Take HfSnTe2Se2 (single layer). We change its share of Se replaced by S until the lattice parameter a is 3.833 Å, within 0.002 Å. The calculations are PBE, done in VASP. There are runs at 0, 25, 50, 75 and 100 %. Those are the only settings we can use.

Start with 25 %. The value comes out at 3.859 Å. The result is too high. We need a second point to see the trend. At 50 % we get 3.837 Å.

We moved toward the target but stopped short. The next run is at 75 %, further on. That gives 3.833 Å. This meets the target 3.833 Å within the tolerance. No more runs are needed.